Calculations with PBEsol in SIESTA were used to determine at which pressure the volume per atom of AlInSbP (Pmm2) comes to 21.762 Å³, within 0.030 Å³. Runs are available at 0, 0.5, 1, 1.5 and 2 GPa and at no other settings, which means the setting in question can only be one of these.

A first calculation at 0 GPa yields 21.945 Å³. It is known that pressure lowers the volume per atom. With the current value too high, this pointed the search toward 1 GPa, and the run there gave 21.622 Å³. A straight line through the last two runs reaches the target at about 0.57 GPa, so the nearest available setting, 0.5 GPa, is taken next and gives 21.778 Å³. This lies within the tolerance, so the search ends here after three runs.